Among 15 crystals that contain rubidium, the question is which has a mean nearest-neighbour distance of 2.871 Å, within 0.050 Å. To answer it, candidates are calculated in turn with PET-OMat-S in UPET. Each candidate's mean atomic mass is known from the start and appears in the following table.

| candidate | structure | mean atomic mass (u) |
|---|---|---|
| Rb2NiF6 | Fm-3m | 38 |
| RbKSn2I6 | P4/mmm | 112 |
| RbKSr6 | P-6m2 | 81 |
| Rb2HfCdTe4 | P-6m2 | 122 |
| Rb2HfCdSe4 | P-6m2 | 97 |
| RbBr | rock salt | 83 |
| Rb3NaMg4F12 | Im-3m | 30 |
| Rb2SnO2 | P2_12_12_1 | 64 |
| RbInTe2 | I4/mcm | 114 |
| Rb4CrPtF12 | R-3m | 45 |
| RbGaCuN2 | P-4m2 | 49 |
| Rb2AlTlCl6 | P4/mmm | 61 |
| CsRbIn2Cl6 | F-43m | 66 |
| RbKInAgCl6 | F-43m | 56 |
| RbGeI3 | cubic perovskite | 108 |

For crystals that contain rubidium, previous results suggest a simple guide: where the mean atomic mass is higher, the mean nearest-neighbour distance is mostly larger as well. The candidates are picked with this in mind. First calculated is Rb3NaMg4F12, and the result is 2.210 Å. The result falls short, and the next choice is Rb2SnO2, whose mean atomic mass of 64 u is higher. It yields 2.381 Å. That is too low, so the next candidate has a higher mean atomic mass: RbKSr6, with 81 u. It gives 4.287 Å. A linear estimate from the last two results places the target near a mean atomic mass of 68 u. The closest remaining candidate is CsRbIn2Cl6, at 66 u. It gives 2.881 Å. With this result the search is complete, and this is the crystal that was looked for.